# Among crystals of space group Imm2, a crystal with a given minimum direct gap

Here 12 crystals of space group Imm2 are searched for a minimum direct gap of 4.06 eV, within 0.10 eV, with one candidate at a time calculated by mBJ in VASP 6.6.1. The structures used here had been relaxed beforehand with PBEsol. Each candidate's mean atomic mass is known beforehand and appears in the table below.

```
candidate,mean atomic mass (u)
BaSrTi2O6,42
AlBi3O6,75
AlGa2P3,43
Zn7Se6S,69
TiSnPb2O6,68
SrSi6N8,25
Mg7Se6S,48
Pb5Te2Se2S,148
Cd2HgTe2Se,127
AlGaIn2O6,42
YScAlN3,34
Zn2CdSnO4,53
```

Since earlier results for crystals of space group Imm2 show a higher mean atomic mass mostly going with a smaller minimum direct gap, the candidates are chosen accordingly.

1. The first candidate is Pb5Te2Se2S, and its minimum direct gap comes out as 0.78 eV.
2. With the result below the target, Mg7Se6S is chosen for its lower mean atomic mass of 48 u. It gives 4.07 eV.

The crystal thus meets the target within the tolerance, and the search ended.